**Finding the share of Sb replaced by Te at which Al3GaIn2Sb6 (Cm) has the wanted maximum gap near the Fermi level**

Using PBEsol in VASP 6.6.1, we search for the share of Sb replaced by Te that brings the maximum gap near the Fermi level of Al3GaIn2Sb6 (Cm) to 0.409 eV, accepting any result within 0.009 eV. The available settings are 0, 5.56, 8.33 and 16.67 %, and any answer must come from this list.

The first run, at 5.56 %, gives 0.320 eV. This is too low. A single run says nothing about which way the value moves, so we tried 8.33 % as well and got 0.276 eV. That moved away from the target, so we turned around and ran 0 %, which gives 0.405 eV. That result falls inside the tolerance, and the search ends after three runs.